**Density of crystals of space group P-6m2 that contain sulfur and selection of a candidate**

For 10 crystals of space group P-6m2 that contain sulfur, the task is to find one whose density equals 4.49 g/cm³ within 0.10 g/cm³, by calculating the density of single candidates in the unnamed plane-wave code with rVV10.

The candidates and their previously known mean atomic masses are as follows.

\begin{tabular}{lr}
\hline
candidate & mean atomic mass (u) \\
\hline
NbMoS4 & 52.85 \\
NbSbS4 & 57.15 \\
WSn3Se4S4 & 82.01 \\
W3MoS8 & 75.33 \\
WMoSe2S2 & 83.64 \\
TaSbS4 & 71.83 \\
ZrSnTe2S2 & 88.21 \\
VSbS4 & 50.16 \\
WSnSe2S2 & 87.44 \\
NbReMo2S8 & 60.62 \\
\hline
\end{tabular}

For crystals of space group P-6m2 that contain sulfur, earlier results indicate that the density is mostly higher where the mean atomic mass is higher. The candidates are chosen on this basis.

1. A first calculation for TaSbS4 gave a density of 5.47 g/cm³.
2. To bring the value down, the search moved to a lower mean atomic mass: NbReMo2S8, with 60.62 u, gave 5.33 g/cm³.
3. As the last result is too high, VSbS4, with a lower mean atomic mass (50.16 u), was calculated next and gave 3.99 g/cm³.
4. A linear estimate from the last two points places the target near a mean atomic mass of 54.06 u. The closest remaining candidate is NbMoS4, at 52.85 u, which yielded 4.55 g/cm³.

A suitable crystal has been found in NbMoS4, with 4.55 g/cm³, after four runs in total.